Among 10 point defects in crystals that contain tungsten, we look for one with a substitution energy of 2.47 eV, to within 0.10 eV. Candidates are calculated one after another with SevenNet-0+D3(BJ) in SevenNet 0.13.0. The following table lists the change in volume per atom of each candidate, known from earlier calculations.

```
candidate	crystal structure	defect	change in volume (%)
WTeSe	P6_3mc	P-doped, cell of 24 atoms	-1.2
WMoTe2SeS	Cm	Ta-doped, cell of 24 atoms	0.3
WMoSe2S2	P3m1	Sb-doped, cell of 24 atoms	2.0
W4Se5S3	Cm	Bi-doped, cell of 24 atoms	3.2
WSeS	P3m1	Cl-doped, cell of 36 atoms	-0.2
W3MoSe3S5	P3m1	Sb-doped, cell of 36 atoms	0.7
WMoTe2S2	P3m1	P-doped, cell of 36 atoms	-1.7
WMo3S8	Imm2	Bi-doped, cell of 24 atoms	7.8
WS2	P6_3/mmc	Ir-doped, cell of 24 atoms	-0.2
WMoTeS3	P3m1	Ga-doped, cell of 36 atoms	1.7
```

For point defects in crystals that contain tungsten, earlier results indicate that the substitution energy is mostly higher where the change in volume per atom is larger. The choice of candidates follows this trend. The search begins with P-doped WTeSe, which gives 0.53 eV. The value is below the target. The next candidate, Sb-doped WMoSe2S2, has a larger change in volume per atom of 2.0 % and yields 1.02 eV. The last result is too low, so the next candidate has a larger change in volume per atom: Bi-doped W4Se5S3, with 3.2 %. It gives 2.03 eV. Since the value is below the target, we move to a larger change in volume per atom and take Bi-doped WMo3S8, whose change in volume per atom is 7.8 %. The result is 4.51 eV. The search ends without a match. From the results so far and the rule that guided the search, the wanted crystal should have a change in volume per atom between 3.2 % and 7.8 %, but none of the untried candidates falls in that interval. The closest result was that of Bi-doped W4Se5S3, at 2.03 eV.